This search determined the biaxial strain in the (111) plane at which the strain normal to the plane of Li2S (antifluorite) equalled 1.06 % within 0.10 %, using PBEsol in Quantum ESPRESSO. Calculations could be carried out only at -2.4, -1.2, +1.2 and +2.4 %.

The search began at +2.4 %, where the calculation gave -1.02 %. The value so far was too low. Since a crystal that is stretched in a plane usually gets thinner across it, the next run used +1.2 %, which gave -0.52 %.

From the last two runs, a linear estimate placed the target at roughly -2.6 %. The nearest setting available was -2.4 %, which gave 1.08 %. This lay within the tolerance, and no further settings were tried.